Finding the strain along [001] under uniaxial stress that gives IrO2 (rutile) a chosen density

This section looks for the strain along [001] under uniaxial stress that gives IrO2 (rutile) a density of 11.17 g/cm³, allowing a tolerance of 0.01 g/cm³. The calculations were carried out with LAK in VASP. In practice, runs were possible at the following settings and no others: -3, -1.5, 0, +1.5 and +3 %.

A first run was made at 0 %, and the result is 11.23 g/cm³. It is known that stretching a crystal usually lowers its density. As the result up to this point was too high, this pointed towards +3 %, which gave 11.11 g/cm³. A linear estimate based on the last two runs gives about +1.5 %. The nearest available setting is +1.5 %, and there the result is 11.17 g/cm³. Since this is within the tolerance, the search stopped at this point, having taken three runs.